At which pressure does the maximum zone-centre phonon frequency without LO shift of RbZr2InO6 (I-42m) come to 770.79 cm⁻¹, within 2.00 cm⁻¹? This is determined below with PBE in VASP 6.6.1. The settings considered here are restricted to 0, 2, 4 and 6 GPa.

An initial run is made at 0 GPa and results in 749.05 cm⁻¹. The first calculation used the setting at one end of the range and gave a value below the target. The search was accordingly restricted to the remaining side, where 4 GPa yielded 769.78 cm⁻¹. The target is thus reached within the tolerance, and the search was completed after two runs.